Here we search among 10 crystals that contain sulfur for one with a bulk modulus of 37.7 GPa, within 2.0 GPa. Each candidate is calculated in turn with PBE in the unnamed code.

Earlier calculations provide the volume per atom of every candidate. We collect them in the following table.

| candidate | volume per atom (Å³) |
|---|---|
| ZnCd3SeS3 (Amm2) | 25.35 |
| Cd2PbSe2S (P-3m1) | 24.57 |
| MgZn3Cd2Se3S3 (P31m) | 24.24 |
| Sb4Te4SeS (Pm) | 32.98 |
| Eu2TeS (P4/mmm) | 30.37 |
| Tl3AsSeS2 (Cm) | 30.10 |
| Ga2S3 (R-3c) | 18.73 |
| In8TeSeS6 (Cm) | 27.89 |
| Cd6TeSe2S3 (P31m) | 28.82 |
| K3PSe2S2 (Fmm2) | 30.70 |

Previous results for crystals that contain sulfur point to a simple trend, in which those with a larger volume per atom mostly have a lower bulk modulus. The choice of candidates follows this trend.

Our first choice is Cd2PbSe2S. Its bulk modulus is 58.5 GPa.

The result is above the target, so we pick a crystal with a larger volume per atom. In8TeSeS6, at 27.89 Å³, gives 15.9 GPa.

The straight line through the last two results meets the target at a volume per atom of about 26.19 Å³, so ZnCd3SeS3, with 25.35 Å³, comes next. It gives 54.0 GPa.

No untried candidate has a volume per atom between 25.35 Å³ and 27.89 Å³, which is where the results so far and the search rule place the wanted crystal. The search therefore closes here, after three runs, with ZnCd3SeS3's 54.0 GPa as the closest result.